**Target elastic constant C12: a search across crystals of space group R3m**

Among 10 crystals of space group R3m, I searched for one whose elastic constant C12 equals 42.0 GPa to within 1.0 GPa, using PET-OMat-S+D3(BJ) calculations in UPET, one candidate at a time.

The formation energy of each candidate is known from earlier calculations and is listed below.

```
candidate   formation energy (eV/atom)
BiSbSe3                        -0.3360
Hg7Se2S5                       -0.1770
InBSbP                          0.1199
ScInN2                         -0.8937
AlGa2In2P5                     -0.3212
GaAlP2                         -0.4913
Ga7Sb3As4                      -0.1741
Zn2NCl                         -0.3983
AlGa4Sb5                       -0.0806
Zn2TeSe                        -0.4957
```

In earlier results for crystals of space group R3m, the ones whose formation energy is higher mostly have an elastic constant C12 that is lower. This trend, which I apply only within crystals of space group R3m, guided the choice.

The elastic constant C12 of Zn2NCl, the first candidate, is 66.0 GPa. Because this is too high, I picked AlGa4Sb5 next, with a higher formation energy (-0.0806 eV/atom). The calculation yields 29.7 GPa. The last two results, joined by a straight line, point to a formation energy of about -0.1883 eV/atom. Among those left, Hg7Se2S5 is closest, at -0.1770 eV/atom. It yields 41.8 GPa. With this result, the crystal meets the target value 42.0 GPa, and no further candidates were needed.